### A target elastic constant C44 among crystals that contain rubidium

Target: an elastic constant C44 of 18 GPa, within 1 GPa. Candidates: 13 crystals that contain rubidium. Each is calculated in turn with PET-MAD-S 1.6 in UPET 0.3.1. The table lists the formation energy of each candidate, taken from earlier calculations.

| candidate | structure | formation energy (eV/atom) |
|---|---|---|
| Rb4Cd2CS2 | P4/mmm | -0.0324 |
| Rb5AuSe3 | P-62m | -0.9879 |
| Rb2LiRhBr6 | P-3m1 | -1.5238 |
| Rb2SnPbI6 | P4/mmm | -1.1852 |
| CsRbF2 | R-3m | -2.8840 |
| Rb2KAu3Sb2 | R-3m | -0.5257 |
| Cs2RbBiH6 | Fm-3m | 0.0151 |
| RbI3 | I4/mmm | -0.8801 |
| RbNaF2 | P4/mmm | -2.7602 |
| Rb2ClF | P4/mmm | -2.4655 |
| RbC8 | P6/mmm | -0.1408 |
| Rb2Na2PBr | P4mm | -0.9306 |
| Cs3RbBr4 | Im-3m | -2.1143 |

The choice is guided by earlier results for crystals that contain rubidium: where the formation energy is higher, the elastic constant C44 is mostly lower. The search starts with Rb5AuSe3, which gives 0 GPa. Too low. Next comes RbNaF2, with a lower formation energy of -2.7602 eV/atom. Result: 12 GPa. The last result is too low. A lower formation energy points to CsRbF2 (-2.8840 eV/atom), which gives 18 GPa. This is the crystal that was looked for, so the search ends.